Pressure as a control parameter for the lattice parameter c of TiTaMoC3 (P3m1)

At which pressure does the lattice parameter c of TiTaMoC3 (P3m1) reach 7.5425 Å, within 0.0060 Å? This section answers the question with PET-OMat-S calculations in UPET 0.3.1. Calculations are available only at 0, 4, 8, 12 and 16 GPa.

The first run, at 16 GPa, gives 7.4530 Å. It is known that pressure usually shortens the lattice parameters. Given a result that is too low, the search continued with 8 GPa, which gave 7.5133 Å. A linear estimate from the last two runs places the target near 4.1 GPa. The closest setting that can be used is 4 GPa, and it yields 7.5465 Å. This lies within the tolerance, and the search ends after three runs.